### A search among crystals of space group Imm2 that contain oxygen for a given band gap: progress report

Among 9 crystals of space group Imm2 that contain oxygen, we want one with a band gap of 1.30 eV, accepting a deviation of up to 0.09 eV. The candidates are run one by one with SCAN in VASP 6.6.1. We did not relax the structures with the same method. They had been relaxed with PBEsol before these calculations.

Below is the mean atomic mass of each candidate, which is available before any of the new calculations.

```
candidate	mean atomic mass (u)
Zr2TaRuO8	49.4
TaNbCr2O8	42.2
BaSrTi2O6	41.7
BaSrPb2O6	73.5
CrOsW2O12	50.1
SiGeSn2O8	38.8
SiGe2SnO8	35.0
ScTa2VO8	48.8
TaNbFe2O8	42.8
```

We let earlier results guide the search. For crystals of space group Imm2 that contain oxygen, those with a higher mean atomic mass have mostly shown a smaller band gap. Our first calculation was for TaNbCr2O8. Its band gap is 1.75 eV. That is too high, so the next candidate should have a higher mean atomic mass. We chose Zr2TaRuO8, whose mean atomic mass is 49.4 u, and it gives 0.41 eV. The last two results define a straight line that reaches the target at a mean atomic mass of about 44.6 u. Among those left, TaNbFe2O8 is closest (42.8 u), and its result is 1.28 eV. This is within the tolerance, so this crystal is the one sought.